To find out which biaxial strain in the (001) plane gives Si (Ia-3) a maximum zone-centre phonon frequency without LO shift of 477 cm⁻¹, within 2 cm⁻¹, we carry out a series of PBE calculations in GPAW. Calculations are available only at the following settings: -2, -1, +1 and +2 %.

The search opens with a run at +1 %, which gives 441 cm⁻¹. The value is too low, and the direction to move is not yet known, so a second run follows at -1 %. It yields 462 cm⁻¹. A linear estimate from the last two points puts the target near -2.4 %, so we run at -2 %, the closest setting, and obtain 476 cm⁻¹. Since this agrees with 477 cm⁻¹ within the tolerance, the search is complete after three runs.